### Matching a density within crystals that contain copper

This search goes through 12 crystals that contain copper until one reaches a density of 7.156 g/cm³ within 0.200 g/cm³. Calculations use PBE in SIESTA 5.4.2, one candidate at a time. The mean atomic mass is available for each candidate beforehand:

| candidate | structure | mean atomic mass (u) |
|---|---|---|
| Co2CuMo | P4/mmm | 69.3 |
| Cu3SbP | Pmm2 | 68.7 |
| Cu2S | F-43m | 53.1 |
| CuSbS2 | R-3m | 62.4 |
| CuAgIrRu | P3m1 | 116.2 |
| ZnCuSe2 | R3m | 71.7 |
| Cu2SbBr | R-3m | 82.2 |
| Cu3Ag2Au | Fmm2 | 100.6 |
| AlCu3 | Fm-3m | 54.4 |
| Al3CoCu | P3m1 | 40.7 |
| K2CuSb | Cmcm | 65.9 |
| SrCaCu2Bi4 | P4mm | 136.3 |

The choice of candidate follows a trend seen in earlier results for crystals that contain copper: a higher mean atomic mass mostly comes with a higher density. The search begins with SrCaCu2Bi4, whose density is 8.197 g/cm³. Above the target, so the search turns to a lower mean atomic mass. CuAgIrRu, at 116.2 u, yields 13.169 g/cm³. This runs against the rule of thumb. The result for CuAgIrRu lies further from the target, so the mean atomic mass does not tell the whole story. Since the value is too high, we choose AlCu3, whose mean atomic mass is lower at 54.4 u. The result is 7.267 g/cm³. It is the crystal that was looked for, found after three runs.